## Tuning the mean nearest-neighbour distance of Pd (fcc) by pressure

We determine the pressure at which the mean nearest-neighbour distance of Pd (fcc) reaches 2.739 Å, within 0.001 Å, using r2SCAN calculations in VASP 6.6.1. Calculations are available only at 0, 1.5, 3, 4.5 and 6 GPa.

At 0 GPa, the first calculation yields 2.766 Å. The value so far is too high. Since pressure usually brings the atoms closer together, the next run used 1.5 GPa, which gave 2.759 Å. A straight line through the two most recent points meets the target near 5.8 GPa. The run at 6 GPa, the nearest possible setting, yields 2.739 Å. The target of 2.739 Å is thus met within the tolerance, and the search stops here.

The table below lists every run described above, in chronological order.

| pressure (GPa) | mean nearest-neighbour distance (Å) |
|---|---|
| 0 | 2.766 |
| 1.5 | 2.759 |
| 6 | 2.739 |